Of 13 crystals of four elements, which reaches a longitudinal speed of sound of 3.411 km/s (tolerance 0.100 km/s)? Each candidate is calculated in turn with SevenNet-0 in SevenNet. The table gives the known mean atomic mass of each candidate.

```
candidate    structure  mean atomic mass (u)
TiSnPb2O6        Fm-3m                  67.7
Ta2IrRuO8         Cmmm                  65.3
Zn2Cd2SeS3        P3m1                  66.3
MgSc4ZnO8        F-43m                  28.4
Ba2TiTaO6       P4/mmm                  59.9
GdCN2F            Cmcm                  43.3
ZrCoNiSi2        I-4m2                  53.0
Cu2SnPbTe4         I-4                 120.4
AlIn2Sb2As        P3m1                  95.8
FeRuBi2O6           R3                  67.1
Ba2TaAlO6       P4/mmm                  57.9
Mg3Zn2CdTe6         Pm                  90.1
Nb2IrRuO8         Cmmm                  50.6
```

Guide for the search: in crystals of four elements, earlier results pair a higher mean atomic mass mostly with a lower longitudinal speed of sound. Starting with GdCN2F, the longitudinal speed of sound comes out as 4.886 km/s. A higher mean atomic mass should lower the result. Candidate TiSnPb2O6 (67.7 u) gives 5.457 km/s. The result for TiSnPb2O6 moved away from the target, against the rule of thumb. The mean atomic mass is not all that counts. A higher mean atomic mass should lower the result. Candidate AlIn2Sb2As (95.8 u) gives 3.500 km/s. This crystal is the one sought. Search complete.